This problem asks for the strain along [0001] under uniaxial stress that brings the transverse strain of Nb3AlPtMo3 (R3) to 0.34 %, within 0.07 %. Each run is a PBE calculation in VASP 6.6.1. Runs are possible at -2, -1, +1 and +2 %, and at no intermediate or other setting.

The initial calculation at +1 % yields -0.34 %. The current value is too low. It is known that a crystal that is stretched in one direction usually shrinks across it, so the search continues with -2 %, which yields 0.73 %. Drawing a straight line through the last two points puts the target near -0.9 %. The next run is therefore made at -1 %, the nearest available setting, and gives 0.37 %. The target is reached at -1 %, where the result is 0.37 %. This required three runs.

The runs described above are listed in the table below, in the order in which they were carried out.

| strain (%) | transverse strain (%) |
|---|---|
| 1 | -0.34 |
| -2 | 0.73 |
| -1 | 0.37 |